We wanted to find the strain along [11-20] under uniaxial stress at which Si5GeC6 (P3m1) had a uniaxial stress of 12.808 GPa, give or take 1.000 GPa. For that we ran PBEsol in VASP. Only the settings -3, -1.5, +1.5 and +3 % are admissible for the calculations.

We opened with a run at -3 %. It returned -14.805 GPa. Since more stretching needs more tensile stress, and our value was too low, we went to -1.5 % next. It came out at -7.245 GPa. A straight line through the last two runs reached the target at about +2.5 %. The nearest setting available was +3 %, and it gave 12.252 GPa. This result was close enough to the target of 12.808 GPa, and the search ended after three runs.